Which of 11 crystals that contain boron has a formation energy of -0.2982 eV/atom, within 0.0300 eV/atom? Calculations with r2SCAN in VASP, one candidate at a time, can find out. For every candidate, the volume per atom is known from previous calculations:

| candidate | volume per atom (Å³) |
|---|---|
| B3P2N (P3m1) | 9.8 |
| AlBSb2 (R3m) | 23.8 |
| InBAsP (Pmn2_1) | 19.0 |
| AlB3PN3 (Cm) | 9.9 |
| YB2C2 (P4/mbm) | 10.2 |
| AlInB2N4 (P-4m2) | 9.0 |
| Ga2BP3 (P3m1) | 17.3 |
| ZrNb3B8 (P6/mmm) | 9.5 |
| In3BN4 (P-43m) | 12.5 |
| OsB2 (Pmmn) | 9.2 |
| Al2In2BP5 (Cm) | 20.3 |

For crystals that contain boron, earlier calculations suggest that the formation energy is mostly higher when the volume per atom is larger. The choice of candidates follows that trend.

1. A calculation for AlB3PN3 opens the search and yields -0.7584 eV/atom.
2. Since the value is below the target, Ga2BP3 follows, its volume per atom of 17.3 Å³ being larger. It returns -0.2805 eV/atom.

This is the crystal the search was looking for, found after two runs.